To find which of 14 point defects in crystals that contain silicon reaches a maximum gap near the Fermi level of 4.00 eV within 0.10 eV, candidates are calculated in turn with r2SCAN in VASP.

For each candidate, the distance to the site's neighbours has been computed before. The following table lists these values.

```
candidate  crystal structure                      defect  mean distance to neighbours (Å)
Si7Ge                  I-42m  Al-doped, cell of 32 atoms                             2.44
SiO2                      C2                     6.25% N                             1.68
Si3GeO8                   C2  Sn-doped, cell of 24 atoms                             1.92
SiGe5                   P3m1   B-doped, cell of 36 atoms                             2.15
Si3Ge4Sn3                 Cm  Al-doped, cell of 30 atoms                             2.58
Si3Ge3N8                R-3m   S-doped, cell of 28 atoms                             2.21
Si9Ge                     Cm   P-doped, cell of 30 atoms                             2.34
Si5SnC6                   R3   N-doped, cell of 48 atoms                             1.96
CdSiP2                 I-42d  Mg-doped, cell of 32 atoms                             2.53
Sc2SiGeO7                 Cm                     14.3% N                             1.73
Si2GeSnO8               Cmm2                     12.5% H                             2.04
SiB3                    Imma  Ge-doped, cell of 32 atoms                             2.11
Si2N2O                Cmc2_1  Rh-doped, cell of 30 atoms                             1.94
SiC                 wurtzite  Ga-doped, cell of 36 atoms                             2.00
```

In earlier results for point defects in crystals that contain silicon, candidates with a larger distance to the site's neighbours have mostly had a smaller maximum gap near the Fermi level. This is used here to narrow the choice. Starting with Al-doped Si7Ge, we obtain 0.52 eV. The result lies below the target, so the next choice is Sc2SiGeO7 with 14.3% N, with a smaller distance to the site's neighbours of 1.73 Å. This gives 2.22 eV. As the result falls short of the target, we turn to a crystal with a smaller distance to the site's neighbours, namely SiO2 with 6.25% N (1.68 Å), which yields 4.00 eV. This crystal is therefore the one that was looked for, and the search ends here.